To find the strain along [001] under uniaxial stress at which the density of TaTe2 (C2/m) is 9.48 g/cm³, within 0.01 g/cm³, I ran a series of calculations with PBEsol in GPAW. Bear in mind that the calculations can be set up at -1, 0, +1 and +2 % and at no other settings.

The first setting was 0 %, with a result of 9.53 g/cm³. The value so far was too high, and since stretching a crystal usually lowers its density, the next setting had to lie on the side that corrects this. I chose +2 %, which gave 9.43 g/cm³. On a straight line through the previous two points the target falls at about +1.0 %. Taking the nearest setting, +1 %, gave 9.48 g/cm³. Since this lies within the tolerance, the search was complete after three runs.

For reference, the table below lists every run from above in the order it was done.

| strain (%) | density (g/cm³) |
|---|---|
| 0 | 9.53 |
| 2 | 9.43 |
| 1 | 9.48 |